The aim is to find, among 13 crystals that contain indium, one whose Young's modulus is 164.0 GPa within 5.0 GPa. Candidates are done one at a time, with PBEsol in SIESTA 5.4.2.

The candidates and their formation energies from earlier calculations are listed in the table.

```
candidate      structure  formation energy (eV/atom)
TiInAu      half-Heusler                      −0.251
InPtSn      half-Heusler                      −0.459
InAgO               C2/c                      −0.321
LaIn3         Cu3Au type                      −0.509
GaIn2Sb2As          Imm2                      −0.112
Li3In              Fm-3m                      −0.263
InAlSb2              R3m                      −0.094
In4SbAs3           P-43m                      −0.155
Sc2AlInN4           C2/m                      −1.496
La3InN             Pm-3m                      −1.028
GaInP2              P3m1                      −0.255
In3AsP2            I-4m2                      −0.202
GaInSb2             P3m1                      −0.071
```

Among crystals that contain indium, those with a higher formation energy mostly have a lower Young's modulus. Earlier results show this. The search uses it.

The first calculation, for InAgO, gives 24.5 GPa. The result lies below the target. Next is La3InN, with a lower formation energy of −1.028 eV/atom. It gives 116.4 GPa. A straight line through the last two results puts the target at a formation energy of about −1.394 eV/atom. Of the candidates left, Sc2AlInN4 is closest, at −1.496 eV/atom. It gives 323.4 GPa. After three runs, the search stops here. The wanted crystal should have a formation energy from −1.496 eV/atom to −1.028 eV/atom. This follows from the results so far and the search rule. No remaining candidate lies in that window. The closest result was for La3InN, with 116.4 GPa.